## A screen of crystals that contain gallium for a given Debye temperature

The aim is to find, among 10 crystals that contain gallium, one with a Debye temperature of 165.8 K (tolerance 10.0 K). Candidates are calculated one by one using SevenNet-l3i5+D3(BJ) in SevenNet.

The table below lists the mean nearest-neighbour distance of each candidate, taken from earlier calculations.

| candidate | mean nearest-neighbour distance (Å) |
|---|---|
| Ga2InAs3 (P6_3mc) | 2.50 |
| Ga2InP3 (P6_3mc) | 2.39 |
| ScGaIn4N6 (P3) | 2.07 |
| Sc2AlGaS6 (Cm) | 2.38 |
| Ga2InSb3 (P6_3mc) | 2.68 |
| GaInCu2O4 (P-3m1) | 1.91 |
| Sc2GaInO6 (R3) | 2.03 |
| ScGaIn2O6 (R3) | 2.04 |
| Al4GaAs4P (I-4) | 2.41 |
| Al5Ga2InSb4As4 (P1) | 2.53 |

Earlier work on crystals that contain gallium suggests that their mean nearest-neighbour distances and Debye temperatures mostly move in opposite directions, a larger mean nearest-neighbour distance going with a lower Debye temperature. That guided the selection here.

1. The search begins with ScGaIn4N6, whose Debye temperature comes out at 387.6 K.
2. The value is above the target, so Al5Ga2InSb4As4 is chosen for its larger mean nearest-neighbour distance of 2.53 Å. Its result is 201.8 K.
3. On a linear estimate the target corresponds to a mean nearest-neighbour distance of about 2.62 Å. Among those left, Ga2InSb3 lies closest with 2.68 Å. Its result is 170.4 K.

That matches 165.8 K closely enough, so the search stops after three runs.